At which biaxial strain in its plane does the electron affinity of Al2NCl (single layer) reach 2.853 eV, within 0.006 eV? Calculations with PBE in GPAW 26.7.0 can answer this. Runs were possible at a fixed set of settings only. These were 0, +0.75, +1.5 and +3 %.

The first run is at 0 %. It gives 2.907 eV.

A value that is too high at an end of the range leaves just one direction to go. So the search moves to +0.75 %. This run gives 2.881 eV.

A linear estimate puts the target at roughly +1.56 %. We try +1.5 %, the nearest setting, and get 2.850 eV.

That is within the tolerance, and the search ends.